The target is a band gap of 6.910 eV ± 0.020 eV for H4CN2O (P-42_1m). The pressure is varied and each setting is evaluated with TASK in VASP 6.6.1. All structures had been relaxed with HSE06+D3 prior to these calculations. Calculations are available only at the following settings: 0, 2, 4 and 6 GPa.

The search starts at 0 GPa, giving 7.163 eV. With the first result, obtained at the end of the range, exceeding the target, the remaining candidates all lie on one side. 4 GPa follows and yields 6.902 eV. As this is within tolerance of the target value, no further runs are needed.